Target: a formation energy of 0.3501 eV/atom ± 0.0800 eV/atom, among 11 crystals that contain tungsten. Each formation energy is calculated individually with PBEsol in VASP.

Known values of volume per atom from earlier calculations are collected here for all candidates.

```
candidate    structure  volume per atom (Å³)
V2WMo          Heusler                 14.10
HfW             P4/mmm                 18.09
TaW6               R-3                 15.94
YbZrWO6           P4mm                 13.47
ReWMo2As4P4         P1                 15.53
PdWMoSi3          Amm2                 13.94
FeW             P4/mmm                 13.40
Al5NiW2         P4/mmm                 14.28
TaWMo2         Heusler                 15.90
W3Si5Ge             Cm                 13.63
MnWO4             Cmmm                 10.69
```

Previous results for crystals that contain tungsten show volume per atom and formation energy rising together in most cases, with a larger volume per atom usually paired with a higher formation energy. This guides the selection. We start with FeW. Its formation energy comes out as 0.0974 eV/atom. Since the value is too low, we choose V2WMo, whose volume per atom is larger at 14.10 Å³. The result is -0.1025 eV/atom. The result for V2WMo moved away from the target, against the rule of thumb, so the volume per atom is not all that counts. Since the value is too low, we choose ReWMo2As4P4, whose volume per atom is larger at 15.53 Å³. The result is -0.3205 eV/atom. ReWMo2As4P4 goes against the rule of thumb: its result is further from the target, so other factors besides the volume per atom matter. Since the value is too low, we choose TaW6, whose volume per atom is larger at 15.94 Å³. The result is -0.0543 eV/atom. Below the target, so the search turns to a larger volume per atom. HfW, at 18.09 Å³, yields 0.3407 eV/atom. This crystal matches the target of 0.3501 eV/atom, and the search ends after five runs.